Here there are 14 crystals that contain zirconium, and the goal is the one whose bulk modulus comes to 138 GPa, within 7 GPa. Each candidate is calculated separately with PET-MAD-S 1.6, using UPET 0.3.1. From earlier calculations we already know the mean nearest-neighbour distance of each candidate, which is listed here:

```
candidate           mean nearest-neighbour distance (Å)
Ba2Zr2N3F3 (P4mm)                                2.2449
ZrHfTi2N2 (P2_1)                                 2.1408
ZrNbC2 (P4/mmm)                                  2.2911
Zr2RuB (P6_3/mmc)                                2.5011
CaZrGa2Pb2 (Amm2)                                2.8884
Zr3HfNb4N8 (P-6m2)                               2.2332
ZrHfGeN (R3m)                                    2.3926
ZrTaSi2 (Pmn2_1)                                 2.5227
ZrWO4 (Pc)                                       2.0318
Zr3TiPt4Si4 (Pm)                                 2.5446
Zr3HfC2N2 (Cm)                                   2.3012
CsZrCuN2 (P-4m2)                                 2.3266
Zr2TiN3 (P2/m)                                   2.2143
ZrTaSi2 (Pmc2_1)                                 2.5225
```

For crystals that contain zirconium, earlier results show that the mean nearest-neighbour distance and the bulk modulus mostly move in opposite directions, with a larger mean nearest-neighbour distance going along with a lower bulk modulus, and that guides the search. The first candidate is ZrHfGeN, with a bulk modulus of 167 GPa. The result is too high, so a crystal with a larger mean nearest-neighbour distance comes next: Zr2RuB, with a mean nearest-neighbour distance of 2.5011 Å. It gives 139 GPa. That settles it: this crystal is the one we were looking for.